Here is how I searched 13 crystals of 5 elements for an effective hole mass of 0.60 mₑ, to within 0.08 mₑ. Each candidate was calculated separately with LDA in VASP.

Here is the band gap for each candidate, taken from earlier calculations:

| candidate | structure | band gap (eV) |
|---|---|---|
| NbAlSiGeO8 | I-4m2 | 3.42 |
| Na2SnBiAsS6 | P3 | 0.83 |
| CsRbIn2Br3F3 | R3m | 2.27 |
| Zn8Cd2Te5Se4S | Pm | 0.40 |
| Sc3AlGaIn3N8 | Cm | 1.27 |
| ZrHfTeSO2 | P2_1 | 1.59 |
| SrLi2TaNbO7 | P4/mmm | 1.44 |
| Sr2ZrHfS5O | Cm | 0.46 |
| Sr3ZrHfTiO9 | Amm2 | 2.56 |
| Rb2KTaNb2O9 | P3m1 | 1.92 |
| AlInCu2SeS3 | P1 | 0.70 |
| SrLi2TaNbO7 | I4mm | 1.42 |
| ZrHf4TiSi2O16 | P-4m2 | 4.04 |

For crystals of 5 elements, previous results suggest that a larger band gap tends to mean a larger effective hole mass, and I picked candidates accordingly.

I began with CsRbIn2Br3F3 and found an effective hole mass of 1.25 mₑ.

That was too high. I tried Rb2KTaNb2O9 next, with a band gap of 1.92 eV, which is smaller, and found 1.41 mₑ.

The result for Rb2KTaNb2O9 moved away from the target, against the rule of thumb, so the band gap clearly isn't all that counts. I carried on with the search. Since the value lies above the target, we take Sc3AlGaIn3N8, whose band gap is smaller at 1.27 eV. Its result is 0.60 mₑ.

So this one fits, and I did not need to look further.